Adjusting biaxial strain in the (100) plane to reach a chosen volume per atom in TaAl3 (I4/mmm)

The question was at which biaxial strain in the (100) plane the volume per atom of TaAl3 (I4/mmm) came to 15.37 Å³, within 0.02 Å³. This was answered by PBEsol calculations in VASP 6.6.1. Only the settings -1.5, -1, -0.5 and 0 % were available for runs.

A first calculation at 0 % gave 15.60 Å³.

Result too high. Because stretching a crystal usually gives it more volume, the search moved to −0.5 %, which returned 15.49 Å³.

Fitting a straight line to the last two runs gave about −1.05 %. The closest setting on hand, −1 %, was run next and gave 15.38 Å³.

That met the target within the tolerance. The search was closed after three runs.